For ZrTaSi2 (R-3m), we look for the biaxial strain in the (0001) plane at which the density of states at the Fermi level comes to 0.624 states/eV per atom, allowing a deviation of 0.004 states/eV per atom. Each run uses r2SCAN in the unnamed code. Calculations are available only at the following settings: -2, -1, 0, +1 and +2 %.

The first run, at 0 %, gives 0.562 states/eV per atom. This is too low. With one point we cannot tell which way to go, so a second run is made at −1 %. It gives 0.592 states/eV per atom.

Fitting a straight line to the last two results puts the target at roughly −2.1 %. Running at −2 %, the nearest setting, gives 0.622 states/eV per atom. With this result inside the tolerance, the search ends after three runs.